**Determination of the strain along [001] under uniaxial stress at which Bi2SeO2 (I4/mmm) attains a specified volume per atom**

For Bi2SeO2 (I4/mmm), runs with PBEsol in GPAW 26.7.0 were used to locate the strain along [001] under uniaxial stress that gives a volume per atom of 18.538 Å³ ± 0.030 Å³. Results exist for the settings 0, +1.5, +3 and +4.5 % only. Intermediate settings were not computed.

At 0 %, the initial calculation yields 18.185 Å³. As stretching a crystal usually gives it more volume, and the value obtained so far was too low, the search continued with +1.5 %. The result was 18.353 Å³. A linear estimate from the last two results places the target near +3.2 %. The closest setting, +3 %, gives 18.526 Å³. This value lies within the tolerance of the target, and the search stops after three runs.